Finding the pressure that gives Li3Sb (Fm-3m) a chosen density

Our target is a density of 4.111 g/cm³ for Li3Sb (Fm-3m), with a tolerance of 0.030 g/cm³. The setting we vary is the pressure, and each run uses PBEsol in GPAW. Calculations are available only at the following settings: 0, 3, 6 and 9 GPa.

At 0 GPa, the first calculation gives 3.434 g/cm³.

The next run uses 3 GPa. It was chosen because the value so far is too low and because pressure raises the density. The result is 3.704 g/cm³.

We moved in the right direction but are not there yet. Going further, to 6 GPa, gives 3.930 g/cm³.

The linear estimate from the last two runs is about 8.4 GPa, so the next run is at 9 GPa, the nearest available setting. It gives 4.127 g/cm³.

This meets the target within the tolerance, and the search is complete after four runs.